## Crystals of space group Pm-3m with a desired density

This search identifies, among 9 crystals of space group Pm-3m, a crystal whose density equals 5.04 g/cm³ within 0.10 g/cm³, calculating one candidate at a time (SCAN, GPAW).

For guidance, the mean atomic mass of each candidate is listed:

| candidate | mean atomic mass (u) |
|---|---|
| YPt3B | 137 |
| Mg3ZnO4 | 25 |
| Rb3AuO | 94 |
| Ca3ZnO4 | 31 |
| Sb | 122 |
| Ge | 73 |
| Na3AuO | 56 |
| Y3TlC | 97 |
| YC6 | 23 |

Earlier results for crystals of space group Pm-3m show that a higher mean atomic mass mostly goes with a higher density, which guides the choice. For YPt3B, the first candidate, the density is 14.56 g/cm³. To lower the result, the next candidate has a lower mean atomic mass: Mg3ZnO4 at 25 u, yielding 4.47 g/cm³. A straight line through the last two results puts the target at a mean atomic mass of about 31 u. Of the remaining candidates, Ca3ZnO4 (31 u) comes nearest and gives 4.03 g/cm³. The step to Ca3ZnO4 went the wrong way, showing that the mean atomic mass is not all that counts. We continue. Since the value lies below the target, we turn to Na3AuO, whose mean atomic mass is higher at 56 u. It gives 5.03 g/cm³. This crystal meets the target of 5.04 g/cm³, ending the search after four runs.